Target: a uniaxial stress of −0.718 GPa ± 0.100 GPa for MnSn2 (I4/mcm). Setting varied: strain along [100] under uniaxial stress. Method: PBE, run in GPAW 26.7.0. The accessible settings are limited to -1, -0.5, +0.5 and +1 %.

Starting at +0.5 %, the result is 0.715 GPa. The result so far is too high. As more stretching needs more tensile stress, the search moves to −1 %, which yields −1.523 GPa. A linear estimate from the last two runs gives about −0.46 %. The next run uses the nearest setting, −0.5 %, and gives −0.746 GPa. The result is close enough to −0.718 GPa, and the search is complete after three runs.